For TiVSi4 (Amm2), the biaxial strain in the (010) plane is varied until the density equals 4.32 g/cm³ within 0.01 g/cm³. All runs use PBEsol in VASP 6.6.1. Only the settings -2.4, -1.2, 0, +1.2 and +2.4 % can be used for runs.

The search begins at 0 %, which gives 4.39 g/cm³.

So far the result is too high. It is known that stretching a crystal usually lowers its density. The next setting was therefore +1.2 %, which gave 4.33 g/cm³.

This is close enough to the target. The search was completed in two runs.